### A search over the biaxial strain in the (0001) plane for a chosen volume per atom of In2SeS (R3m)

At which biaxial strain in the (0001) plane does the volume per atom of In2SeS (R3m) reach 27.980 Å³, within 0.030 Å³? We answer this with a series of PBE+D3(BJ) calculations in VASP 6.6.1. Because the runs could be performed only at 0, +0.75, +1.5 and +2.25 %, the search for the wanted value is restricted to these settings.

The search opens with a run at +1.5 %, which gives 28.233 Å³.

The value so far was too high. Because stretching a crystal usually gives it more volume, the next run used +0.75 %, which gave 28.000 Å³.

This meets the target of 27.980 Å³ within the tolerance, and the search stops.